### Target mean nearest-neighbour distance for GaInN2 (P-4m2) through adjustment of the strain along [001] under uniaxial stress

The question here is at which strain along [001] under uniaxial stress the mean nearest-neighbour distance of GaInN2 (P-4m2) reaches 2.0096 Å, within 0.0004 Å. We answer it with LDA calculations in SIESTA 5.4.2. We can run the calculation at 0, +1.5, +3 and +4.5 %, and at no other setting.

At 0 %, the first calculation gives 2.0047 Å. The result so far is too low, and stretching a crystal usually moves its atoms apart. On that basis the search continues with +3 %, which returns 2.0096 Å. That is close enough to the target of 2.0096 Å, and the search stops after two runs.